The goal is a Debye temperature of 316 K for Be2SiSnAs4 (I-4), within 5 K. We vary the share of As replaced by Sb and calculate each setting with PBEsol in VASP. We can run the calculations only at 0, 25, 50, 75 and 100 %.

Starting at 25 %, we obtain 356 K.

This is too high, and one run does not show which way to go, so we try 0 % next. It gives 387 K.

From the last two runs, a linear estimate gives about 57 %. The nearest setting we can use is 50 %, and it gives 331 K.

Fitting a straight line to the last two runs puts the target near 63 %. We take 75 %, the closest setting, which yields 307 K.

The search ends without a match. The neighbouring settings 50 % and 75 % bracket 316 K, yet both results miss the tolerance. 75 % comes closest at 307 K, and linear interpolation between the two puts the target at about 66 %.

For reference, the next table shows each run from this page in the order in which it was made.

```
share replaced (%)  elastic Debye temperature (K)
25                                            356
0                                             387
50                                            331
75                                            307
```